## Candidates from crystals that contain indium with a target volume per atom

To find which of 13 crystals that contain indium reaches a volume per atom of 29.2 Å³ within 0.7 Å³, the volume per atom is calculated for one candidate after another with PET-OMat-S in UPET 0.3.1. For all candidates, the mean atomic mass is known beforehand:

| candidate | structure | mean atomic mass (u) |
|---|---|---|
| In4SbAsP2 | R3m | 90 |
| Sc3InN4 | R-3m | 38 |
| Al3In3PN5 | P3m1 | 44 |
| InCuPd | P-6m2 | 95 |
| Al4GaInN6 | P3m1 | 31 |
| AlGa2In3P6 | C2 | 58 |
| Mn2InNi4Sb | R-3m | 73 |
| ScInSe3 | P6_3/mmc | 79 |
| InAuPdSb | P3m1 | 135 |
| In5SbP4 | I-4m2 | 82 |
| AlIn3As4 | Cc | 84 |
| Cs2InAgBr6 | Fm-3m | 97 |
| Y2Sc2GaIn2N7 | Imm2 | 48 |

In earlier results for crystals that contain indium, the volume per atom is mostly larger when the mean atomic mass is higher. This is used to choose the next candidate.

1. Starting with In5SbP4 gives a volume per atom of 28.3 Å³.
2. Since the value is below the target, a candidate with a higher mean atomic mass follows: In4SbAsP2, at 90 u. Result: 29.6 Å³.

This crystal meets the criterion, so no further candidates are checked.